We're searching for the biaxial strain in the (0001) plane that gives ZrN (NiAs type) a density of 7.32 g/cm³, plus or minus 0.01 g/cm³, by running PBE in Quantum ESPRESSO at several settings. Runs exist for -1.5, -1, -0.5 and 0 %. Those are the only settings we can pick from.

Starting at −1.5 %, the result is 7.38 g/cm³.

The current value is too high. It is known that stretching a crystal usually lowers its density. Following that, the next setting is −1 %, with a result of 7.32 g/cm³.

That is within the tolerance, so the search ends here, after two runs.